This section describes a search among 11 crystals that contain silicon for an effective hole mass of 0.80 mₑ, with a tolerance of 0.10 mₑ. Calculations are performed with r2SCAN in the unnamed plane-wave code, one candidate at a time.

Below, each candidate is listed with its band gap from earlier calculations.

<table>
<tr><th>candidate</th><th>band gap (eV)</th></tr>
<tr><td>SiPb2O4 (I4/mmm)</td><td>1.658</td></tr>
<tr><td>ZrSiGeSnO8 (Imm2)</td><td>2.764</td></tr>
<tr><td>Rb2Ag2SiGeO6 (C2)</td><td>1.895</td></tr>
<tr><td>Si9GeSn2 (P31m)</td><td>0.372</td></tr>
<tr><td>SiGe6O8 (F-43m)</td><td>2.795</td></tr>
<tr><td>Si2Ge3SnN8 (Pm)</td><td>2.703</td></tr>
<tr><td>SiGeSn2O8 (Cmm2)</td><td>2.339</td></tr>
<tr><td>YNbSiGeO8 (I-4m2)</td><td>3.265</td></tr>
<tr><td>SiGe2SnO8 (Imm2)</td><td>2.676</td></tr>
<tr><td>Li2HgSiSe4 (Aem2)</td><td>2.112</td></tr>
<tr><td>ZnCu2SiSe2S2 (C2)</td><td>1.238</td></tr>
</table>

Earlier results for crystals that contain silicon show that those with a larger band gap mostly have a larger effective hole mass. This is used to guide the choice of candidates.

The calculation of Li2HgSiSe4 is carried out first and gives 0.97 mₑ. This result is above the target, so a crystal with a smaller band gap is taken next: Rb2Ag2SiGeO6, whose band gap is 1.895 eV. It gives 1.20 mₑ. The calculation of Rb2Ag2SiGeO6 does not follow the rule of thumb, as the result moved away from the target. Other factors besides the band gap are thus involved, and the search continues. A smaller band gap is sought in the next candidate because the last result lies above the target. This leads to SiPb2O4, with 1.658 eV, which gives 0.82 mₑ. The target is thereby met within the tolerance, and this crystal is taken as the one looked for.